### Finding the right strain along [001] under uniaxial stress for the transverse strain of HfTi2Ta3N6 (Pmm2)

To find the strain along [001] under uniaxial stress at which HfTi2Ta3N6 (Pmm2) has a transverse strain of −0.63 % (within 0.07 %), I did a series of CHGNet 0.3.0 runs with the chgnet package. The calculations can only be run at -1.5, -0.75, +0.75 and +1.5 %.

Starting at −1.5 %, I obtained 0.65 %.

Because a crystal that is stretched in one direction usually shrinks across it, a value that is too high tells you which side of the range to search. I therefore went to +0.75 % and got −0.33 %.

Drawing a straight line through the last two results gives about +1.44 % for the target. The closest setting I could use was +1.5 %, and there the result was −0.66 %.

That falls within the tolerance, so no further runs were needed.